This page tracks a search for the biaxial strain in the (111) plane that brings the minimum direct gap of AlN (zinc blende) to 3.77 eV within 0.03 eV, with each run done in VASP at the PBE level. The settings open to us are -2, -1, 0, +1 and +2 %, and no runs are possible in between.

Starting from +2 %, the result is 3.56 eV. The first run used the setting at the very end of the range, and its result came out too low. That leaves only the settings on one side of it, so the next run used 0 %, which gave 4.00 eV. Drawing a straight line through the last two results puts the target near +1.0 %, so we run at +1 %, the closest setting available, and get 3.78 eV. With that, the result sits within the tolerance of the target, and the search closes after three runs.